At which pressure does Be4Te3Se (P-4m2) reach a minimum direct gap of 1.625 eV, within 0.010 eV? This is determined by calculations with LDA in GPAW. Calculations are available only at 0, 2, 4 and 6 GPa.

The search starts at 0 GPa, which gives 1.696 eV. 2 GPa is run second. The first run used an extreme setting and gave too high a value, which leaves only settings on one side. The value for 2 GPa is 1.624 eV. With 1.624 eV at 2 GPa, the target of 1.625 eV is met after two runs. Interpolating between the calculated points gives about 1.97 GPa for exactly 1.625 eV.